### Finding the pressure at which BaSrFeBiSe6 (F-43m) reaches a given density

Consider BaSrFeBiSe6 (F-43m). Calculations with MACE-MPA-0 in MACE are used to find the pressure at which its density equals 5.67 g/cm³, to within 0.01 g/cm³. We are restricted to the settings 0, 0.5, 1 and 1.5 GPa, and no other runs can be performed.

The first run, at 0 GPa, gives 5.54 g/cm³. At this stage the value is too low. It is known that pressure raises the density, and so the setting 1 GPa should bring the value closer to the target. The run gives 5.67 g/cm³. This falls within the tolerance, and with it the search ends after two runs in all.